The task is to find, among 12 crystals that contain cobalt, one whose density equals 9.7 g/cm³ within 0.2 g/cm³. Calculations with EAM in LAMMPS are done one candidate at a time. Below, the candidates appear with their known mean atomic mass.

<table>
<tr><th>candidate</th><th>structure</th><th>mean atomic mass (u)</th></tr>
<tr><td>FeCo2Pd4</td><td>R-3m</td><td>85.63</td></tr>
<tr><td>Fe4Co</td><td>I4/m</td><td>56.46</td></tr>
<tr><td>FeCo5</td><td>P-3m1</td><td>58.42</td></tr>
<tr><td>Ta3CoW2Mo3</td><td>R3</td><td>139.70</td></tr>
<tr><td>Fe6CoPt</td><td>P4/mmm</td><td>73.64</td></tr>
<tr><td>Fe2Co2Ni7Cu</td><td>P-4m2</td><td>58.66</td></tr>
<tr><td>Co2NiCu2</td><td>Imm2</td><td>60.73</td></tr>
<tr><td>Co2NiPd</td><td>Cmmm</td><td>70.74</td></tr>
<tr><td>CoNi2Cu2Pt</td><td>P3m1</td><td>83.08</td></tr>
<tr><td>CoNi2Pd</td><td>I-4m2</td><td>70.68</td></tr>
<tr><td>Co3Cu3Pt2</td><td>P-4m2</td><td>94.70</td></tr>
<tr><td>Fe7Co5Ni2</td><td>P2/m</td><td>57.35</td></tr>
</table>

Among crystals that contain cobalt, a higher mean atomic mass mostly goes with a higher density. We use this to guide the search.

The search starts with Fe2Co2Ni7Cu, which gives 8.7 g/cm³.

The result lies below the target. We therefore turn to a crystal with a higher mean atomic mass: CoNi2Pd, at 70.68 u. Its value is 9.7 g/cm³.

The search is complete after two runs. This is the crystal sought.